Setting the volume per atom of Zn2Cd2HgS5 (R3m) by biaxial strain in the (0001) plane

The volume per atom of Zn2Cd2HgS5 (R3m) depends on the biaxial strain in the (0001) plane. Target: 23.224 Å³, tolerance 0.040 Å³. Each run is a PBEsol calculation in CP2K. Runs are possible at 0, +1, +2 and +3 % only.

At 0 %, the first calculation gives 22.915 Å³. It is known that stretching a crystal usually gives it more volume. The value is too low, so +2 % is the next setting. It gives 23.451 Å³. By a straight line through the last two results, the target lies at about +1.2 %. Closest setting: +1 %. It gives 23.200 Å³. This is within the tolerance. The search ends after three runs.